At which biaxial strain in the (10-10) plane does Fe8W3Mo (P3m1) have a density of 12.668 g/cm³? A deviation of up to 0.020 g/cm³ is accepted. The search uses SevenNet-0 calculations run in SevenNet. No runs can be made at settings other than -2, -1, 0, +1 and +2 %.

Run 1: 0 %. Result: 12.450 g/cm³. The last result was too low. It follows from physics that stretching a crystal usually lowers its density. The search accordingly proceeds to -2 %. The run gives 12.672 g/cm³. The target of 12.668 g/cm³ is met within the tolerance. The search stops here. Interpolation between the runs places the exact value of 12.668 g/cm³ at about -1.96 %.